For MgCdSiGeO6 (R3), we look for the biaxial strain in the (0001) plane that brings the minimum direct gap to 3.57 eV, allowing a tolerance of 0.04 eV. Each run is a calculation with PBEsol in VASP. The calculations are limited to a fixed set of settings, namely -3, -1.5, 0, +1.5 and +3 %, and no values in between are available.

A first run at 0 % yields 3.26 eV.

The value is below the target. With a single point the direction is not yet known, so a second run follows at +3 %. It gives 2.77 eV.

The straight line through the two most recent results crosses the target close to −1.9 %. So we run at −1.5 %, the nearest setting, and get 3.45 eV.

We are closer, though not yet there. Continuing to −3 %, we find 3.59 eV.

The result is close enough to the target of 3.57 eV, and no further runs are needed.

If we interpolate between the runs, the value of exactly 3.57 eV falls near −2.79 %.